Adjusting the pressure to reach a set refractive index in Sr2H2BrCl (P4mm)

We sought the pressure at which the refractive index of Sr2H2BrCl (P4mm) reaches 1.976 to within 0.007, using PBEsol calculations in VASP 6.6.1. Runs are available at 0, 4, 8, 12 and 16 GPa and at no other settings.

At 4 GPa, the initial run gave a value of 2.020.

As this exceeds the target and the direction of change was not yet known, we performed a further calculation at 8 GPa, which yielded 2.056.

From a linear estimate through the last two runs, the target should be reached at roughly -0.9 GPa. At 0 GPa, the closest accessible setting, the value was 1.974.

With this value inside the tolerance, the search was concluded.